# Screening films with (010) faces for a chosen minimum direct gap

One at a time, 14 films with (010) faces are calculated with r2SCAN+rVV10 in the unnamed plane-wave code until one has a minimum direct gap of 3.216 eV, within 0.100 eV.

The mean nearest-neighbour distance of the candidates, taken from earlier calculations, is listed below.

| candidate | crystal structure | film | mean nearest-neighbour distance (Å) |
|---|---|---|---|
| TaGaO4(010) | P2/c | 16.7 Å | 1.902 |
| Si2N2O(010) | Cmc2_1 | 11.0 Å | 1.645 |
| CoP2(010) | P2_1/c | 11.1 Å | 2.165 |
| MgZnO2(010) | Pmc2_1 | 11.2 Å | 1.924 |
| Sn3PbO8(010) | Cmmm | 10.4 Å | 2.034 |
| PbO2(010) | Pbcn | 5.9 Å | 2.101 |
| YSc2In2N5(010) | Imm2 | 4.6 Å | 2.242 |
| HgP4(010) | P2_1/c | 7.8 Å | 2.265 |
| ZrTi3O8(010) | Cmmm | 10.0 Å | 1.909 |
| NbVO5(010) | Cm | 9.2 Å | 1.736 |
| FeAsSe(010) | P2_1/c | 5.8 Å | 2.285 |
| LaTaO4(010) | P2/c | 17.0 Å | 1.986 |
| Na2GaCoO4(010) | C2/m | 5.9 Å | 1.968 |
| HfSnO4(010) | Cmmm | 13.8 Å | 2.013 |

In earlier results for films with (010) faces, mean nearest-neighbour distance and minimum direct gap mostly move in opposite directions, a larger mean nearest-neighbour distance coming with lower values of minimum direct gap. The next candidate is chosen accordingly.

The first result, for FeAsSe(010), is 0.451 eV. The value is too low, so ZrTi3O8(010) is tried next for its smaller mean nearest-neighbour distance of 1.909 Å. It gives 1.936 eV. That is too low, so a crystal with a smaller mean nearest-neighbour distance comes next: NbVO5(010), with 1.736 Å. It gives 2.185 eV. Too low. Moving to a smaller mean nearest-neighbour distance, the next candidate is Si2N2O(010) (1.645 Å), which yields 3.823 eV. Of all four runs, the one closest to the goal was that of Si2N2O(010), at 3.823 eV. By the results so far and the guiding rule, the crystal sought should have a mean nearest-neighbour distance between 1.645 Å and 1.736 Å, yet no candidate still untried lies there, and the search ends.